# Finding the pressure that gives PtRu (WC type) the wanted Fermi velocity

At which pressure does the Fermi velocity of PtRu (WC type) reach 3.707 ×10⁵ m/s, within 0.006 ×10⁵ m/s? We answered this with calculations using AM05 in VASP 6.6.1. Calculations are available only at 0, 2, 4, 6 and 8 GPa, so the answer is limited to these settings.

Starting at 6 GPa, we obtain 3.766 ×10⁵ m/s.

The value is above the target, but a single run gives no direction, so we tried 4 GPa next and obtained 3.736 ×10⁵ m/s.

By a linear estimate from the last two results the target lies near 2.1 GPa, so the next run was at 2 GPa, the closest available, giving 3.704 ×10⁵ m/s.

The target is reached at 2 GPa, with a value of 3.704 ×10⁵ m/s, after three runs.